# FeCoB2 (Pmn2_1): adjusting thickness of a film with (100) faces to reach a chosen maximum atomic spin moment

The question here is which thickness of a film with (100) faces gives FeCoB2 (Pmn2_1) a maximum atomic spin moment of 1.971 μB, within 0.010 μB. We calculate the maximum atomic spin moment with PBEsol, using VASP. We can only run the calculations at 4.5, 6, 7.5 and 9 Å.

The first run, at 6 Å, gives 1.817 μB. The value lies below the target. Since a single run does not tell us the direction, we try 9 Å next and obtain 1.973 μB. Since the value is within the tolerance, the search ends.